Determination of the biaxial strain in the (0001) plane at which Zr3NbC4 (R-3m) attains a target density

The question addressed was at which biaxial strain in the (0001) plane the density of Zr3NbC4 (R-3m) attains 6.849 g/cm³, within 0.020 g/cm³. It was answered by SevenNet-0 calculations performed with SevenNet. The accessible settings are restricted to -2, -1, 0, +1 and +2 %, and no runs are possible at any other value.

A first calculation was made at 0 %, yielding 6.776 g/cm³.

A value that is too low has been obtained up to this point. Since stretching a crystal usually lowers its density, the setting −1 % is selected next, and the result is 6.856 g/cm³.

The tolerance is met, and the search is concluded with two runs in total.

The setting at which exactly 6.849 g/cm³ would be obtained is estimated by interpolation at about −0.91 %.